## Search for the biaxial strain in the (0001) plane at which Si7Sn9 (P3m1) reaches a target mean nearest-neighbour distance

Runs with r2SCAN in VASP 6.6.1 determine at which biaxial strain in the (0001) plane the mean nearest-neighbour distance of Si7Sn9 (P3m1) comes to 2.574 Å, within 0.002 Å. Runs are possible only at the following settings: -1.5, -0.75, 0, +0.75 and +1.5 %.

First run at 0 %: 2.582 Å.

The current value is too high. It is known that stretching a crystal usually moves its atoms apart. The next setting is therefore −1.5 %, giving 2.566 Å.

A linear estimate through the last two results gives about −0.75 %. Nearest available is −0.75 %: 2.574 Å.

That is close enough to the target, so the search stops here.